Among 10 crystals that contain germanium, one with a minimum direct gap of 1.437 eV, within 0.090 eV, is sought. Calculations use HSE06 in VASP 6.6.1, one candidate per run. Structures: relaxed in advance with PBE, not with the method used for these values.

The mean atomic mass of each candidate is already known and is listed below.

```
candidate    structure  mean atomic mass (u)
Cs2GePbI6       P4/mmm                   131
Si3Ge2              Cm                    46
Si7Ge               Pm                    34
SiGe2Sn3O12         P2                    40
SiGe5             P3m1                    65
GeSn4Te4Se         R3m                   114
ZnIn6GeN8         P3m1                    59
Si5GeSn2            Pm                    56
Ti3GeO8           Cmmm                    29
SiGe             P-6m2                    50
```

Earlier results for crystals that contain germanium show that a higher mean atomic mass mostly goes with a smaller minimum direct gap. This guides the choice among crystals that contain germanium.

Starting with SiGe2Sn3O12, the calculated minimum direct gap is 4.028 eV. To bring the value down, a crystal with a higher mean atomic mass is taken: GeSn4Te4Se, at 114 u. Its result is 0.671 eV. The last value is too low. Moving to a lower mean atomic mass, the next candidate is SiGe5, with 65 u. It gives 0.805 eV. Since the value falls short of the target, Si3Ge2 is chosen next for its lower mean atomic mass of 46 u. Result: 1.513 eV. This crystal meets the target of 1.437 eV within tolerance. The search ends after four runs.